The question here is which of 8 point defects in crystals that contain carbon has a change in volume per atom of -1.721 %, to within 0.200 %. We calculate the change in volume per atom for one candidate at a time with rev-vdW-DF2 in Quantum ESPRESSO. From previous calculations, the distance to the site's neighbours of each candidate is as follows.

```
candidate	crystal structure	defect	mean distance to neighbours (Å)
Tl2HgC2	P-3m1	25% Au	2.1975
GeSiC2	Amm2	Bi-doped, cell of 32 atoms	2.0600
MoSi2C3	P3m1	25% In	2.1765
B2TeC	R3m	14.3% As	2.0339
SiC	P-6m2	In-doped, cell of 36 atoms	2.0854
C	P6_3/mmc	6.25% N	1.4183
Nb2CS2	R-3m	P-doped, cell of 35 atoms	2.5442
Si3Ge5Sn3C	P3m1	6.67% Al	2.5038
```

In earlier work on point defects in crystals that contain carbon, the change in volume per atom has generally been larger where the distance to the site's neighbours is larger, so we pick candidates with that in mind. The search begins with Tl2HgC2 with 25% Au, giving -0.775 %. The result is too high. Choosing a smaller distance to the site's neighbours, we take In-doped SiC, whose distance to the site's neighbours is 2.0854 Å, and get 2.470 %. Contrary to the rule of thumb, In-doped SiC takes us further from the target. The distance to the site's neighbours evidently does not decide everything, and we carry on. Since the value is too high, a crystal with a smaller distance to the site's neighbours comes next. That is C with 6.25% N, at 1.4183 Å, and it yields -1.856 %. This crystal is the one sought, which ends the search after three runs.